Determination of the strain along [100] under uniaxial stress at which TaNbB2 (Amm2) attains a specified density

Which strain along [100] under uniaxial stress gives TaNbB2 (Amm2) a density of 10.567 g/cm³, to a tolerance of 0.009 g/cm³? Runs with PBE in CP2K 2026.2 settle the question. Calculations are available at the following settings only: 0, +1, +2 and +3 %.

The search begins at +2 %, which gives 10.620 g/cm³. It is known that stretching a crystal usually lowers its density. With the current value too high, the appropriate next setting is therefore +3 %, giving 10.562 g/cm³.

This falls within the tolerance of the target, so the search ends. Exactly 10.567 g/cm³ would correspond, on interpolation between the runs, to about +2.91 %.